The question here is which of 12 crystals that contain titanium has a density of states near the Fermi level of 0.672 states/eV per atom, within 0.010 states/eV per atom. The density of states near the Fermi level is calculated for one candidate at a time with MS-B86bl in VASP 6.6.1. Earlier calculations give the mean nearest-neighbour distance of each candidate, as listed below.

| candidate | structure | mean nearest-neighbour distance (Å) |
|---|---|---|
| Ti2AlN | R-3m | 2.281 |
| Ti2RuSi2 | P4/mbm | 2.459 |
| TiAlCuIr | F-43m | 2.627 |
| TiN | WC type | 2.158 |
| TiN | P6_3/mmc | 2.030 |
| TiAlCuRh | F-43m | 2.625 |
| Ti3Cu4 | I4/mmm | 2.575 |
| TiB | Cmcm | 2.092 |
| TiSi2 | Fddd | 2.535 |
| Ti2PdSi2 | P4/mbm | 2.457 |
| TiCu7 | Fm-3m | 2.586 |
| TiN | zinc blende | 1.993 |

As earlier results for crystals that contain titanium show, those with a larger mean nearest-neighbour distance tend to have a higher density of states near the Fermi level, which serves as a guide in choosing candidates.

1. First, Ti2AlN is calculated, giving a density of states near the Fermi level of 0.443 states/eV per atom.
2. The result is too low, so the next candidate should have a larger mean nearest-neighbour distance: TiAlCuIr, at 2.627 Å, which gives 0.758 states/eV per atom.
3. According to a linear estimate from the last two results, the target lies at a mean nearest-neighbour distance of about 2.533 Å. Among those left, TiSi2 is nearest (2.535 Å) and gives 0.354 states/eV per atom.
4. A straight line through the last two results puts the target at a mean nearest-neighbour distance of about 2.607 Å. Of the candidates left, TiAlCuRh comes nearest at 2.625 Å, and it gives 0.736 states/eV per atom.
5. Drawing a straight line through the last two results places the target near a mean nearest-neighbour distance of 2.610 Å. The closest remaining candidate is TiCu7, with 2.586 Å, which yields 0.674 states/eV per atom.

The tolerance is satisfied, which identifies this crystal as the one the search was looking for.